Which of 8 sheets that contain bismuth has a band gap of 0.67 eV, within 0.03 eV? The band gap is calculated with vdW-DF-cx in SIESTA, one candidate at a time.

Earlier calculations give the mean nearest-neighbour distance of each candidate, listed in the table below.

```
candidate,form,mean nearest-neighbour distance (Å)
SnBiSbTe4,2 layers,3.0998
YBi2SbS6,single layer,2.7018
Bi2TeSe2,"parallel, Se over Te",2.9696
BiSbSe3,single layer,2.8834
GeBi2Te4,2 layers,3.0481
In2BiSb,4 layers,3.0504
BiSbBr6,single layer,2.8568
MnBi2Te4,single layer,2.9944
```

To pick the next candidate, we use a trend seen in earlier results for sheets that contain bismuth: a larger mean nearest-neighbour distance mostly comes with a smaller band gap. The search begins with Bi2TeSe2, whose band gap is 0.75 eV. The result is too high, so the search moves to a larger mean nearest-neighbour distance. For MnBi2Te4, with 2.9944 Å, the value is 0.84 eV. The result for MnBi2Te4 moved away from the target, against the rule of thumb, so mean nearest-neighbour distance is not all that counts. The search goes on. Since the result is too high, we pick a crystal with a larger mean nearest-neighbour distance, namely GeBi2Te4 (3.0481 Å), and get 0.68 eV. The search among the candidates therefore ends with this crystal, whose result lies within the tolerance.